Picking a crystal by its density from crystals that contain aluminium

Which of 14 crystals that contain aluminium has a density of 2.54 g/cm³, within 0.30 g/cm³? The density is calculated with LDA in VASP, one candidate at a time.

The mean atomic mass of each candidate, known beforehand, is listed below.

| candidate | structure | mean atomic mass (u) |
|---|---|---|
| GaAl3As4 | P-43m | 56 |
| Al4Ni2AgIr | P4/mmm | 66 |
| AlAgSe2 | P-4m2 | 73 |
| Al2PN | P-6m2 | 25 |
| LaAlGe | I4_1md | 80 |
| AlW | Cmmm | 105 |
| V3Al | Fm-3m | 45 |
| AlAs | NiAs type | 51 |
| Al6CuRu | P-6m2 | 41 |
| Al4GaP5 | Imm2 | 33 |
| AlNi2Bi | Pmn2_1 | 88 |
| Ta3Al3N8 | P-6 | 53 |
| Al4Sb3N | P-43m | 61 |
| AlAgC2O6 | R-3 | 25 |

Earlier results for crystals that contain aluminium show that those with a higher mean atomic mass mostly have a higher density. This guides the choice of candidates.

The first candidate is AlNi2Bi, with a density of 9.80 g/cm³. Too high, so next comes a crystal with a lower mean atomic mass: Al2PN, at 25 u. It gives 2.59 g/cm³. That is the crystal sought. Search complete after two runs.